**Screening crystals that contain nitrogen by density**

Target: a density of 3.85 g/cm³, give or take 0.09 g/cm³. Candidates: 12 crystals that contain nitrogen. Method: SevenNet-l3i5 in SevenNet 0.13.0, one crystal per run. The table lists the known mean atomic mass of each candidate.

| candidate | structure | mean atomic mass (u) |
|---|---|---|
| MgSiN2 | R-3m | 20 |
| GaInAsN | Pm | 68 |
| Ce2AsN | P3m1 | 92 |
| Zr5C2N3 | R-3m | 52 |
| Zr4NbN5 | R-3m | 53 |
| AlGa2N3 | Cm | 35 |
| GaInBN3 | P3m1 | 40 |
| In3AsN2 | Imm2 | 75 |
| ScInN2 | Pmm2 | 47 |
| Pt2NCl | P4_2 | 110 |
| AlMoN2 | P3m1 | 38 |
| AlIn3N4 | P-43m | 53 |

The choice is guided by earlier results for crystals that contain nitrogen, in which a higher mean atomic mass mostly meant a higher density. First candidate: In3AsN2. Its density comes out at 6.30 g/cm³. Too high. So next a crystal with a lower mean atomic mass: MgSiN2, whose mean atomic mass is 20 u. It gives 3.87 g/cm³. This crystal meets the condition, and the search ends here.